The following runs, performed with PBEsol in VASP, seek the biaxial strain in the (111) plane that brings the density of CaTe (rock salt) to 4.51 g/cm³, with a tolerance of 0.01 g/cm³. Calculations are available only at the following settings: -3, -2, -1 and 0 %.

A first calculation at −3 % returns 4.62 g/cm³. So far the result is too high. It is known that stretching a crystal usually lowers its density. The search therefore moves to −2 %, which yields 4.56 g/cm³. Linear estimation from the two latest results suggests a setting of about −1.2 %. The nearest one available, −1 %, returns 4.51 g/cm³. With this result inside the tolerance, the search is complete after three runs.